This study addressed the biaxial strain in the (0001) plane required for a net spin moment per atom of 0.556 μB in MnGeN2 (P3m1), within 0.005 μB. The net spin moment per atom was calculated with LDA using FLEUR MaX-R8.1. The crystal structures had been relaxed with PBE before these calculations. Only the settings -2, -1, 0, +1 and +2 % were available for the calculations.

We started at -2 % and obtained 0.481 μB. An extreme setting was used first, and its result was too low. This left settings on one side only. Of these, -1 % was calculated next, with a result of 0.516 μB.

A linear estimate based on the last two runs gave about +0.1 %, and the next calculation was made at the nearest setting, 0 %. It gave 0.541 μB. Drawing a straight line through the last two points gave an estimate of about +0.6 %. The nearest available setting was +1 %, which gave 0.566 μB. The results for 0 % and +1 %, adjacent among the available settings, enclosed the target of 0.556 μB, but both missed the tolerance. With 0.566 μB, +1 % was the closer of the two. A linear estimate between them located the target near +0.6 %.

Each run reported above appears in the table below, listed in the order in which it was made.

| strain (%) | net moment per atom (μB) |
|---|---|
| -2 | 0.481 |
| -1 | 0.516 |
| 0 | 0.541 |
| 1 | 0.566 |